### ScN (rock salt): the pressure required for a prescribed volume per atom

To determine at which pressure the volume per atom of ScN (rock salt) comes to 10.647 Å³ (within 0.050 Å³), we performed a series of PET-OMAD-S calculations with UPET. Runs can be carried out only at 0, 5, 10, 15 and 20 GPa, with no intermediate settings.

A first calculation at 0 GPa gives a value of 11.136 Å³. So far the value is too high. It is known that pressure lowers the volume per atom, and the search therefore continues with 10 GPa, for which we obtain 10.625 Å³.

The result lies close enough to 10.647 Å³ to fall within the tolerance, and no further runs are needed. By interpolating between the calculated points, we estimate that exactly 10.647 Å³ is reached near 9.57 GPa.